Our goal was a maximum atomic spin moment of 3.150 μB, within 0.009 μB, for Mn4Ni3Pd (Im-3m). The question was which pressure gave this, and we found out by calculation with PBEsol in VASP 6.6.1. The structures used here came from an earlier relaxation with LDA. We restricted ourselves to 0, 4, 8 and 12 GPa, because no calculations could be carried out at any other setting.

The first run, at 0 GPa, gave 3.271 μB. We had started at one end of the range, and the result there was already too high. Because no setting lay further out on that side, the search could only continue in the other direction. The next run used 4 GPa and returned 3.210 μB. A straight line through the last two runs reached the target at about 7.9 GPa. The nearest setting available was 8 GPa, which gave 3.150 μB. This was within the tolerance, so the search stopped here.